For SnSiO4 (Cmmm), we search for the strain along [100] under uniaxial stress that yields a uniaxial stress of −3.310 GPa within 0.700 GPa, running PBEsol calculations in VASP 6.6.1. We restrict the runs to -1.6, -0.8, +0.8 and +1.6 %, and no intermediate settings are computed.

The search starts at −1.6 %, where the result is −6.727 GPa. The search now has a value that is too low. Because more stretching needs more tensile stress, it turns to +0.8 %, and this run produces 3.197 GPa. Drawing a straight line through the two latest results puts the target near −0.77 %. At −0.8 %, the closest setting on offer, the result is −3.322 GPa. This meets the target of −3.310 GPa within the tolerance, so no further runs are needed.